Question: at which shear strain between [001] and [110] does the mean nearest-neighbour distance of CoSi (P2_13) reach 2.3787 Å, within 0.0005 Å? I answer it with GFN1-xTB calculations in tblite 0.8.0. Runs are possible at 0, +1.5, +3 and +4.5 % only, so I have to work with those points.

Starting point: +3 %, giving 2.3722 Å. Too low. With a single run I cannot tell the direction, so I make a second run at +1.5 %, which gives 2.3754 Å. Taking the last two points as a straight line puts the target at roughly 0.0 %, so I go to 0 %, the nearest setting. It gives 2.3787 Å. That is within the tolerance, so I stop here after three runs.